Among 14 crystals of space group Fmmm, one with a mean nearest-neighbour distance of 2.489 Å (tolerance 0.020 Å) is sought. Each candidate is calculated separately, PET-OMat-S in UPET 0.3.1. Known mean atomic mass of each candidate:

| candidate | mean atomic mass (u) |
|---|---|
| Mn7FeNi8 | 57 |
| Mn2Cr | 54 |
| ScCoSi | 44 |
| FeMo2 | 83 |
| Fe4Ni | 56 |
| TiMo2 | 80 |
| ScAlIn2N4 | 45 |
| AgW4 | 169 |
| W3Mo2 | 149 |
| TiMnB | 38 |
| TaAl2Co | 73 |
| VFe4 | 55 |
| CaPI | 66 |
| YScIn2N4 | 52 |

Earlier results for crystals of space group Fmmm show that those with a higher mean atomic mass mostly have a larger mean nearest-neighbour distance. This guides the choice of the next candidate.

The first candidate is Fe4Ni. Its mean nearest-neighbour distance comes out as 2.446 Å.

The result is too low. Moving to a higher mean atomic mass, CaPI at 66 u gives 2.748 Å.

A straight line through the last two results puts the target at a mean atomic mass of about 57 u. Nearest remaining: Mn7FeNi8 (57 u), which gives 2.501 Å.

That is within the tolerance around the target of 2.489 Å, so this crystal is the answer. The search took three runs.